Among 12 crystals of four elements, a crystal with a minimum direct gap of 5.083 eV, within 0.200 eV, was sought. Candidates were calculated one after another with HSE06 in VASP. Before these calculations, the structures had been relaxed using r2SCAN. Each candidate's mean atomic mass was available in advance and is shown in the table below.

\begin{tabular}{lr}
\hline
candidate & mean atomic mass (u) \\
\hline
AgAu3Bi4O8 (Imm2) & 103.92 \\
TaPb2BiO6 (Amm2) & 90.03 \\
LaMgScO4 (Aem2) & 38.88 \\
ZrHf2TiO8 (C2/m) & 52.01 \\
AlGa4InSb6 (Cm) & 95.94 \\
MgZn3Se2S2 (P3m1) & 55.31 \\
MgZnCd2Se4 (Amm2) & 78.80 \\
TaBi2PO8 (P2/c) & 63.16 \\
Zn2SiSnSb4 (I-4) & 95.57 \\
Cs2InAgF6 (Fm-3m) & 60.25 \\
Zn2Sn2As3P (C2) & 77.99 \\
AlGaTlP3 (P3m1) & 65.67 \\
\hline
\end{tabular}

Among crystals of four elements, earlier results had shown that a higher mean atomic mass was mostly accompanied by a smaller minimum direct gap. I used this to choose the next candidate. For the first candidate, AlGaTlP3, the calculation gave a minimum direct gap of 1.340 eV. The result was too low. A candidate with a lower mean atomic mass was therefore chosen, LaMgScO4 at 38.88 u, and it gave 5.128 eV. This crystal met the target within the tolerance, which concluded the search after two runs.